### Search over pressure for the lattice parameter a of TiCr3Mo4N8 (P3m1)

TiCr3Mo4N8 (P3m1), lattice parameter a. Want 2.775 Å, within 0.001 Å. Will scan pressure. PBEsol calculations in Quantum ESPRESSO. We can compute at 0, 2, 4, 6 and 8 GPa and at no other settings.

First calculation at 0 GPa gives 2.780 Å. So far the value is too high. We know that pressure usually shortens the lattice parameters. That points to 4 GPa, which gives 2.769 Å. A line through the last two points hits the target near 1.8 GPa. Closest option is 2 GPa. Got 2.775 Å. Close enough to 2.775 Å. Search done after three runs.

Run list, oldest first:

\begin{tabular}{lr}
\hline
pressure (GPa) & a (Å) \\
\hline
0 & 2.780 \\
4 & 2.769 \\
2 & 2.775 \\
\hline
\end{tabular}